Share of Ge replaced by Si needed for a chosen effective electron mass in Ge3Sn3N8 (Imm2)

The effective electron mass of Ge3Sn3N8 (Imm2) should come to 0.260 mₑ, give or take 0.005 mₑ. We vary the share of Ge replaced by Si and compute the effective electron mass with GLLB-SC in GPAW. All crystal structures had been relaxed with HSE06 before these calculations. Calculations exist for 0, 33.3, 66.7 and 100 % and for no other settings.

The first run, at 33.3 %, gives 0.180 mₑ.

Below target. With only one run the direction is unclear, so we test 66.7 %, which gives 0.250 mₑ.

Still short of the target. We go on to 100 %, which gives 0.262 mₑ.

That matches 0.260 mₑ within the tolerance, and the search is done.

For exactly 0.260 mₑ, interpolation gives about 94.5 %.